This search seeks the share of Be replaced by Zn for which the heat capacity at 300 K of BeCu (CsCl type) equals 22.1 J/(K·mol of atoms) within 0.3 J/(K·mol of atoms). All runs are PBEsol calculations in VASP. Only the settings 0, 33.3, 66.7 and 100 % are available for calculation.

Starting at 0 %, the result is 21.1 J/(K·mol of atoms). At the starting setting, which lies at one end of the range, the value came out too low. All remaining candidates lie on one side of this setting. Of these, 33.3 % was run next. Its result is 22.7 J/(K·mol of atoms). No available setting meets the target of 22.1 J/(K·mol of atoms) within the tolerance. The target falls between the results for 0 % and 33.3 %, which are adjacent settings. Of these two, 33.3 % comes closest, with 22.7 J/(K·mol of atoms). Linear interpolation places the target at about 21 %.